## Adjusting the biaxial strain in the (001) plane to reach a required volume per atom of Cr3GaB4 (Pmmm)

The question is at which biaxial strain in the (001) plane the volume per atom of Cr3GaB4 (Pmmm) reaches 8.992 Å³, within 0.020 Å³. This is answered by calculations with PBE+rVV10L in VASP. Apart from 0, +1.2, +2.4 and +3.6 %, no settings are accessible to the runs.

Starting at 0 %, the result is 8.724 Å³. The value so far is too low. Since stretching a crystal usually gives it more volume, the next run uses +2.4 %, which gives 8.998 Å³. That lies within the tolerance, and no further runs were needed.